For Ga5As3P2 (Imm2), the question is at which strain along [010] under uniaxial stress the transverse strain reaches -0.4 %, within 0.1 %. Calculations with PET-OMAD-S in UPET answer it one run at a time. The calculations can only be carried out at a fixed set of settings, namely -2, -1, +1 and +2 %.

Starting at +1 %, the calculation returns -0.2 %. It is known that a crystal that is stretched in one direction usually shrinks across it. Because the result obtained so far is too high, the next run uses +2 %, and it yields -0.5 %. This is close enough to the target of -0.4 %, so the search stops after two runs. The runs also allow an interpolated estimate: exactly -0.4 % at about +1.67 %.